The lattice parameter a of Zr2Co2SbP (R3m) should reach 4.164 Å within 0.002 Å. The pressure is varied to find the point. Method: SevenNet-l3i5, program: SevenNet. The choice is limited to 0, 1.5, 3 and 4.5 GPa. Runs at other settings are not possible.

Run 1, at 4.5 GPa: 4.149 Å. Pressure usually shortens the lattice parameters. The value so far is too low. So 1.5 GPa is tried next. It gives 4.182 Å.

By a straight line through the last two results, the target lies near 3.1 GPa. 3 GPa is the closest setting available. It yields 4.165 Å. This is within the tolerance. The search ends here.

The table below gives every run described above, in order.

| pressure (GPa) | a (Å) |
|---|---|
| 4.5 | 4.149 |
| 1.5 | 4.182 |
| 3 | 4.165 |